### Volume per atom of Ge (diamond) as a function of biaxial strain in the (110) plane: locating a target value

This section determines, by PET-OMat-S calculations in UPET, the biaxial strain in the (110) plane that brings the volume per atom of Ge (diamond) to 23.848 Å³ with a tolerance of 0.080 Å³. The available runs are restricted to -3, -2, -1 and 0 %.

Starting at 0 % yields 23.991 Å³. The value so far is too high. Since stretching a crystal usually gives it more volume, the next setting lies on the side this indicates, and −1 % gives 23.615 Å³. The target of 23.848 Å³ falls between the results for −1 % and 0 %, two neighbouring settings, and outside the tolerance of both. The search therefore closes with no setting found. The nearest result is 23.991 Å³, from 0 %, and a straight-line estimate places the target at about −0.4 %.